We search 14 crystals that contain sulfur for one with a band gap of 1.37 eV, within 0.10 eV. Each candidate is calculated separately with HSE06 in VASP. Before the calculations, the structures were relaxed with r2SCAN.

We already have the mean atomic mass for each crystal, listed below.

| candidate | mean atomic mass (u) |
|---|---|
| MgPb3S4 (R-3m) | 96.77 |
| Sr2Cu2SeSF2 (P4mm) | 56.42 |
| Ga2S3 (I4_1md) | 47.13 |
| Cu3AsS4 (I-42m) | 49.23 |
| La2HfS2N2 (P-6m2) | 78.35 |
| InCdSbS (R3m) | 95.26 |
| Al2Se2S (Imm2) | 48.79 |
| La3Lu4ScS12 (Pm) | 77.31 |
| Zn6TeSeS4 (P3m1) | 60.59 |
| Rb2CdSeSO6 (R-3m) | 44.58 |
| Cd3TeS2 (I-4m2) | 88.16 |
| Sr3SeS2 (P-3m1) | 67.66 |
| ZrSiS (P4/nmm) | 50.46 |
| SnS (Pnma) | 75.38 |

Earlier results for crystals that contain sulfur show that a higher mean atomic mass mostly goes with a smaller band gap. This guides the choice.

First candidate: La2HfS2N2, with 0.92 eV. The value is below the target. We move to a lower mean atomic mass and try SnS (75.38 u), which gives 1.37 eV. That matches 1.37 eV. The search ends after two runs.